Using PBE+D3(BJ) in GPAW 26.7.0, we seek the pressure for which the lattice parameter c of WMoTe2Se2 (P3m1) comes to 13.0333 Å, allowing a tolerance of 0.0100 Å. Only the settings 0, 0.5, 1 and 1.5 GPa were available for the calculations, and any answer must be drawn from them.

We begin at 0 GPa, which yields 13.1761 Å. The value so far was too high. Because pressure usually shortens the lattice parameters, the next run used 0.5 GPa, which gave 13.1027 Å. The straight line through the two latest points crosses the target at about 0.97 GPa, and the nearest available setting, 1 GPa, yields 13.0385 Å. The value is therefore acceptable, and the search concludes after three runs in total.